Goal: a mean nearest-neighbour distance of 2.369 Å (within 0.002 Å) for Si7Ge3 (Imm2), to be reached by adjusting the biaxial strain in the (001) plane. All runs used PBE in GPAW. We could run the calculations at -1.5, 0, +1.5 and +3 %, and at no other settings.

First run at 0 %: 2.383 Å. The value so far was too high. Since stretching a crystal usually moves its atoms apart, the next run used −1.5 %, on the side this pointed to, and gave 2.368 Å. The search ended here, since the result was inside the tolerance. Total: two runs. Interpolated between runs: exactly 2.369 Å at about −1.40 %.